At what pressure would the mean nearest-neighbour distance of AlCoAg2 (P3m1) reach 2.57 Å, within 0.01 Å? Calculations with PBEsol in GPAW were used to find out. Only a fixed set of settings was available for the simulations: 0, 5, 10 and 15 GPa.

The initial run was made at 10 GPa and gave 2.52 Å.

The value so far was too low. Since pressure usually brings the atoms closer together, the next run used 0 GPa, which gave 2.57 Å.

The value was within the tolerance of the target, which ended the search after two runs.